# Selection of a crystal from crystals of space group P4/mbm that contain oxygen by its band gap

A crystal with a band gap of 0.9 eV, to within 0.1 eV, is to be found among 12 crystals of space group P4/mbm that contain oxygen. Each candidate is calculated in turn with PBEsol in Quantum ESPRESSO.

The formation energy of each candidate, known from earlier calculations, is listed in the following table.

| candidate | formation energy (eV/atom) |
|---|---|
| ZrTiPb2O6 | −2.458 |
| NaNbO3 | −2.569 |
| Sr2ZrTiO6 | −3.325 |
| Sr2HfTiO6 | −3.371 |
| Sr2GaSbO6 | −2.289 |
| SrNbO3 | −2.956 |
| Sr2MgWO6 | −2.666 |
| LiNbO3 | −2.549 |
| LiTaO3 | −2.687 |
| Sr2NbRuO6 | −2.498 |
| Sr2ZrHfO6 | −3.438 |
| Sr2RuSnO6 | −2.088 |

Earlier results for crystals of space group P4/mbm that contain oxygen show that those with a higher formation energy mostly have a smaller band gap. This was used to guide the choice of candidates.

ZrTiPb2O6 is calculated first. A band gap of 1.4 eV is obtained. With the result too high, Sr2GaSbO6 is taken next, as its formation energy of −2.289 eV/atom is higher. It gives 0.9 eV. The target 0.9 eV is thereby met, so this crystal was taken as the one looked for.